Biaxial strain in the (001) plane as a means of setting the minimum direct gap of Pb3SeS2 (I4/mmm)

Using Quantum ESPRESSO and PBE, a series of runs was performed on Pb3SeS2 (I4/mmm) to locate the biaxial strain in the (001) plane at which its minimum direct gap equals 0.52 eV within 0.01 eV. The available settings are limited to 0, +0.8, +1.6 and +2.4 %.

The value obtained at 0 %, the starting point, is 0.44 eV. The value from the first run, taken at an end of the range, was too low. Since the search cannot go further in that direction, it proceeds to +0.8 %, where the value is 0.48 eV.

From a linear estimate based on the last two runs, about +1.60 % is expected to give the target. The calculation is therefore run at +1.6 % and returns 0.52 eV. The tolerance is satisfied with this run, which concludes the search after three runs.

All of the runs discussed so far are collected in the table below, in chronological order.

```
strain (%),minimum direct gap (eV)
0,0.44
0.8,0.48
1.6,0.52
```